Which biaxial strain in the (11-20) plane brings the in-plane stress of TiZnO3 (R-3) to 4.216 GPa within 0.400 GPa? MACE-MPA-0 runs in MACE 0.3.16 decide it. Settings other than -2.4, -1.2, +1.2 and +2.4 % cannot be run.

The first setting, -1.2 %, gives -3.339 GPa. Because more stretching needs more tensile stress and the current value is too low, +2.4 % is tried next. It gives 5.157 GPa. Since the target falls between -1.2 % and +2.4 %, +1.2 % is tried. It gives 3.019 GPa. No match. The target of 4.216 GPa sits between the results for the adjacent settings +1.2 % and +2.4 %, both outside tolerance. +2.4 % is closest with 5.157 GPa. A straight line between the two results meets the target at roughly +1.9 %.